Which biaxial strain in the (100) plane brings the volume per atom of ZnCd2Se2S (Cm) to 26.05 Å³, within 0.04 Å³, can be answered with SevenNet-0 calculations in SevenNet 0.13.0, and that is what was done here. Only -2, -1, 0, +1 and +2 % are available as settings for the runs.

Starting at 0 %, the calculation yields 26.49 Å³. Because stretching a crystal usually gives it more volume, a result that is too high points toward -1 %. Running that setting gives 26.26 Å³. Following a linear estimate based on the last two runs, the target lies near -1.9 %. The nearest available choice, -2 %, gives 26.03 Å³. That falls within the tolerance, so no further runs are needed.